We seek the biaxial strain in the (0001) plane at which Nb3V3Sn2 (R32) has a volume per atom of 16.74 Å³, within 0.02 Å³. The calculations use WC in SIESTA. We can run the calculation at -0.8, 0, +0.8 and +1.6 %, and at no other setting.

The first run is at +0.8 %. It gives 16.88 Å³. The value so far is too high. We know that stretching a crystal usually gives it more volume. The next setting is therefore 0 %. It gives 16.78 Å³. The step helped, but not enough. We continue to -0.8 %. This gives 16.68 Å³. Setting -0.8 % and setting 0 % sit next to each other. Their results enclose 16.74 Å³. Neither is within the tolerance. We report 0 %, which gives 16.78 Å³. The target would be reached at about -0.32 % by linear interpolation.